Calculations with Tersoff in LAMMPS were used to find at which strain along [0001] under uniaxial stress the volume per atom of GaAs (wurtzite) came to 22.951 Å³, within 0.020 Å³. The calculations could be set up only at the following settings: 0, +1.2, +2.4 and +3.6 %.

The first run, at 0 %, gave 22.578 Å³. At this point the result was too low. It is known that stretching a crystal usually gives it more volume, so the search moved to +2.4 %. This gave 22.832 Å³. A linear estimate from the last two runs put the target at about +3.5 %, so the next run was at +3.6 %, the closest setting available. It gave 22.962 Å³. This met the target within the tolerance. In all, three runs were made.